Goal: among 10 crystals that contain gallium, one with a formation energy of −0.74 eV/atom, within 0.04 eV/atom. The formation energy is calculated per candidate with rev-vdW-DF2 in CP2K.

The following table gives the known mean atomic mass for each candidate.

| candidate | structure | mean atomic mass (u) |
|---|---|---|
| GaGe2SbSe5 | P3m1 | 81.29 |
| AlGaW2S8 | Cm | 60.07 |
| ScGaN2 | P3m1 | 35.67 |
| Al3GaInB3N8 | Pm | 25.62 |
| AlGaInN3 | P2_1 | 42.26 |
| Ga2SeS | P-6m2 | 62.62 |
| AlGa2Sb2As | C222_1 | 80.81 |
| GaInN2 | R-3m | 53.14 |
| Sc6Al3GaIn2N12 | P-1 | 34.09 |
| GaCuS2 | I-42d | 49.35 |

Within crystals that contain gallium, earlier results show that the formation energy is mostly higher when the mean atomic mass is higher. Candidates are chosen with this in mind.

First we calculate GaGe2SbSe5: the formation energy is −0.32 eV/atom.

This is too high, so the next candidate has a lower mean atomic mass: Ga2SeS, with 62.62 u. It gives −0.67 eV/atom.

The last two results, joined by a straight line, point to a mean atomic mass near 58.89 u. Running AlGaW2S8, whose mean atomic mass of 60.07 u is the nearest among those left, gives −0.75 eV/atom.

The result matches the target of −0.74 eV/atom, so this is the crystal sought. The search ends after three runs.